The task for SrS (rock salt) is to find the pressure that brings its density to 4.05 g/cm³, within 0.02 g/cm³, using PBE calculations in Quantum ESPRESSO 7.5. Available settings for the runs: 0, 2, 4, 6 and 8 GPa, and no others.

Starting point 0 GPa yields 3.58 g/cm³. Result too low at this point. It is known that pressure raises the density. Following that, 2 GPa was tried and gave 3.72 g/cm³.

Drawing a straight line through the two latest results puts the target at about 6.7 GPa, so 6 GPa is used as the nearest available setting. Result: 3.95 g/cm³. From the last two runs, a linear estimate gives roughly 7.7 GPa. The closest setting that can be run is 8 GPa, and it yields 4.06 g/cm³. That is within tolerance, so the search stops here.